The aim is a mean nearest-neighbour distance of 2.1849 Å for Sr2HfSnO6 (P4/mmm), within 0.0010 Å, and the pressure needed for it is determined by calculation (PBEsol, GPAW). The runs are limited to 0, 2, 4 and 6 GPa, and no other settings can be calculated.

A first run was made at 0 GPa, giving 2.2010 Å. Because pressure usually brings the atoms closer together, a value that is too high indicates on which side the next setting should lie. The run is therefore made with 4 GPa. It gives 2.1844 Å. This agrees with the target of 2.1849 Å within the tolerance. The search is therefore completed, after two runs. Interpolation between the runs places the exact value of 2.1849 Å at about 3.88 GPa.